We want a crystal with an electron affinity of 4.104 eV, to within 0.050 eV, from a list of 12 films that contain phosphorus. The calculations, with WC in GPAW 26.7.0, go one candidate at a time. Before these calculations, each structure was relaxed with another method, PBEsol.

Earlier calculations already provide the band gap of each candidate, as listed below.

| candidate | crystal structure | film | band gap (eV) |
|---|---|---|---|
| Ga2InP3(010) | Imm2 | 5.9 Å | 0.2 |
| Na3PS4(001) | – | 14 Å, S at the surface | 2.4 |
| B3P2N(110) | – | 10 Å, N at the surface | 0.7 |
| Al2GaIn2P5(010) | Cm | 4.0 Å | 2.0 |
| InP(110) | zinc blende | 14.5 Å | 1.0 |
| AlGaInP3(010) | Cm | 7.9 Å | 1.3 |
| B3AsP2(110) | – | 10 Å, As at the surface | 0.4 |
| Ga3SbAsP(010) | Imm2 | 4.1 Å | 0.9 |
| Ga4AsPN2(11-20) | – | 7 Å, P at the surface | 0.7 |
| Ga3As2P(100) | Pmn2_1 | 5.9 Å | 0.2 |
| In3SbAsP(100) | Imm2 | 10.9 Å | 0.5 |
| AlP(11-20) | wurtzite | 9.7 Å | 1.8 |

Previous results for films that contain phosphorus point to a pattern. Those with a larger band gap tend to have a smaller electron affinity, and this pattern steers the search.

The calculation for AlP(11-20), the first candidate, gives 3.993 eV. Too low, so we move to a smaller band gap. The choice is AlGaInP3(010), whose band gap is 1.3 eV, and its result is 4.094 eV. The value now falls within the accepted range around the target, so this is the crystal the search was after.